# Tuning the mean nearest-neighbour distance of HfTiPb2O6 (Pmm2) by strain along [010] under uniaxial stress

This search looks for the strain along [010] under uniaxial stress at which HfTiPb2O6 (Pmm2) has a mean nearest-neighbour distance of 2.033 Å, within 0.001 Å. Each run uses PBEsol in VASP. Runs are available only at -2, -1, 0, +1 and +2 %.

At −1 %, the first run gives 2.038 Å.

So far the result is too high. Because stretching a crystal usually moves its atoms apart, the search moved to −2 %. That run gave 2.034 Å. This value lies close enough to the target of 2.033 Å. The search is complete.